The question taken up next concerns Cu2AuAsS4 (P-42m): which share of S replaced by Se gives it a mean nearest-neighbour distance of 2.451 Å, to within 0.006 Å? It is settled by calculations with PET-OMat-S in UPET 0.3.1. Calculations are available at 0, 25, 50, 75 and 100 % and at no other settings.

The first run, at 75 %, gives 2.369 Å. The value falls short of the target, but one run alone does not reveal which way the setting should change. A second run at 25 % gives 2.342 Å. Having gone in the wrong direction, the search continues on the opposite side at 100 %, where the result is 2.450 Å. With this result inside the tolerance, the search stops here, having taken three runs.

All runs described above are collected in the following table, in the order in which they were carried out.

```
share replaced (%)  mean nearest-neighbour distance (Å)
75                                                2.369
25                                                2.342
100                                               2.450
```